This example searches 8 crystals that contain silicon for a minimum optical phonon frequency of 112.50 cm⁻¹, within 3.00 cm⁻¹. Using UPET with PET-OMAD-S, we calculate the candidates one by one. We begin with what is already known. Earlier calculations provide the bulk modulus for every candidate, and these values are collected here.

```
candidate,bulk modulus (GPa)
Zn4SiPb3As8 (C2),55
Ti3NbSi8 (Pmm2),138
Si3Sn2C5 (R3m),173
LaSi (Pnma),66
HfWSiC (R3m),185
HfSiO (P4/nmm),183
TiBeSi (P6_3/mmc),126
ZnSiO3 (R-3),201
```

For crystals that contain silicon, a higher bulk modulus has mostly gone together with a higher minimum optical phonon frequency in earlier results. We use this to decide which candidate to try. First we calculate HfSiO and obtain 101.16 cm⁻¹. That is too low, so the next candidate should have a higher bulk modulus: HfWSiC, at 185 GPa. It gives 114.07 cm⁻¹. This crystal therefore meets the target, and the search stops after two runs.